The density of Sr2TiNbO6 (P4/mmm) as a function of biaxial strain in the (110) plane

We seek the biaxial strain in the (110) plane that brings the density of Sr2TiNbO6 (P4/mmm) to 5.337 g/cm³. The tolerance is 0.020 g/cm³. Calculations use PBEsol in VASP. Calculations are available only at -3, -1.5, 0, +1.5 and +3 %.

The search begins at −1.5 %, with a result of 5.606 g/cm³.

The value so far is too high. Since stretching a crystal usually lowers its density, the next run uses 0 %. It gives 5.502 g/cm³.

Drawing a straight line through the last two results points to about +2.4 %. At the nearest setting, +3 %, the result is 5.302 g/cm³.

Runs at 0 % and +3 % bracket the target. We try +1.5 %, between them, and obtain 5.401 g/cm³.

No setting meets the tolerance. The target of 5.337 g/cm³ lies between the results for +1.5 % and +3 %, two neighbouring settings. The closer one is +3 %, with 5.302 g/cm³. A straight line between the two results reaches the target near +2.5 %.